**Finding the biaxial strain in the (0001) plane that gives ZrWC2 (P-6m2) a target Fermi velocity**

This search looks for the biaxial strain in the (0001) plane at which ZrWC2 (P-6m2) reaches a Fermi velocity of 2.91 ×10⁵ m/s, within 0.02 ×10⁵ m/s. I ran the calculations with PBE in CP2K 2026.2. The available settings are limited to -2, -1, 0, +1 and +2 %, and I have no runs at any other value.

At +1 %, the first result was 2.96 ×10⁵ m/s. With the value too high and only one run done, I chose −1 % as a probe. It gave 3.10 ×10⁵ m/s. From a straight line through the last two runs I expected the target near +1.7 %. The run at +2 %, the nearest setting, gave 2.90 ×10⁵ m/s. The result lies within the tolerance of the target, so no further runs are needed.

Below I list the complete set of runs described so far, ordered as they were made.

```
strain (%)  mean Fermi velocity (×10⁵ m/s)
1                                     2.96
−1                                    3.10
2                                     2.90
```